The goal is a formation energy of -0.2873 eV/atom, within 0.0600 eV/atom, among 9 crystals that contain aluminium. Each candidate is calculated in turn, using PBE in GPAW.

The candidates and their known mean atomic masses are as follows.

| candidate | structure | mean atomic mass (u) |
|---|---|---|
| HfAl | P4/mmm | 102.74 |
| AlGa3Sb4 | P3m1 | 90.40 |
| Cr4AlAgS8 | F-43m | 42.81 |
| MnAl2Cu | P4/mmm | 43.11 |
| Al2In2CdHgO8 | Pm | 51.76 |
| AlCuS2 | P6_3/mmc | 38.66 |
| Ti7Al4Cu3 | P4mm | 45.26 |
| AlCoCuRu | F-43m | 62.63 |
| ScAl3O6 | R3 | 22.19 |

For crystals that contain aluminium, earlier results mostly pair a higher mean atomic mass with a higher formation energy. Candidates are picked with this in mind.

The first candidate is AlGa3Sb4, with a formation energy of -0.1581 eV/atom. With the result too high, we turn to AlCoCuRu, which has a lower mean atomic mass (62.63 u). Result: -0.0807 eV/atom. This run on AlCoCuRu went the wrong way, showing that mean atomic mass is not the only factor. We continue the search. With the result too high, we turn to Ti7Al4Cu3, which has a lower mean atomic mass (45.26 u). Result: -0.2675 eV/atom. That matches the target of -0.2873 eV/atom, and the search among crystals stops here.